At which strain along [0001] under uniaxial stress does the minimum direct gap of ZnSe (wurtzite) come to 1.21 eV, within 0.01 eV? I answered this with calculations using PBE in GPAW. Only -0.8, 0, +0.8 and +1.6 % can be used as settings.

A first run at +1.6 % results in 1.12 eV. The value from the first run, taken at an end of the range, was too low. The settings left to try all lie on the same side of it. Of these, 0 % is next, with a result of 1.21 eV. The value is within the tolerance, so the search was complete after two runs.